# A hunt through crystals of space group Pmm2 for a given estimated Vickers hardness

Among 11 crystals of space group Pmm2, we search for one with an estimated Vickers hardness of 4.53 GPa, within 0.08 GPa, calculating each candidate in turn with PBE in VASP 6.6.1. From earlier calculations, the mean nearest-neighbour distance of each candidate is known. The values are as follows.

```
candidate,mean nearest-neighbour distance (Å)
GaIn3Sb3P,2.7169
AlGaIn2Sb4,2.7527
GaInSbAs,2.6266
Al3BSb2As2,2.4605
AlInSbP,2.5503
Al4SbAsP2,2.4534
AlGaIn2As4,2.5626
Al3InSb2P2,2.5176
Al2GaInSb4,2.7139
AlInAsP,2.4763
Al2SbAs,2.5488
```

Earlier results for crystals of space group Pmm2 show that those with a larger mean nearest-neighbour distance mostly have a lower estimated Vickers hardness. This trend guides the choice of candidates.

Al3BSb2As2 goes first, with an estimated Vickers hardness of 5.53 GPa.

Too high. We turn to AlGaIn2As4, whose mean nearest-neighbour distance is larger at 2.5626 Å, and obtain 4.64 GPa.

That is too high, so we pick a crystal with a larger mean nearest-neighbour distance: GaInSbAs, with 2.6266 Å. It gives 3.94 GPa.

After three runs, the search ends without a match. The results so far and the rule that guides the search put the mean nearest-neighbour distance of the wanted crystal between 2.5626 Å and 2.6266 Å, yet none of the untried candidates falls in that range. The closest result belongs to AlGaIn2As4, at 4.64 GPa.